For Mg3Hf2O7 (Cmc2_1), which biaxial strain in the (001) plane gives a band gap of 3.824 eV, within 0.040 eV? We answer this with calculations in SIESTA, using vdW-DF-C09. The crystal structures had been relaxed beforehand with another method, r2SCAN. A run may be requested at 0, +1.5, +3 and +4.5 %, but not at any other setting.

We begin at 0 %, which gives 4.523 eV. With the first setting already at the limit of the range and its result too high, every remaining candidate lies on one side. Next in line is +1.5 %, with a result of 4.220 eV. From the last two runs, a linear estimate places the target near +3.5 %. The run at +3 %, the nearest available, yields 3.843 eV. This is within the tolerance of the target, and the search is complete.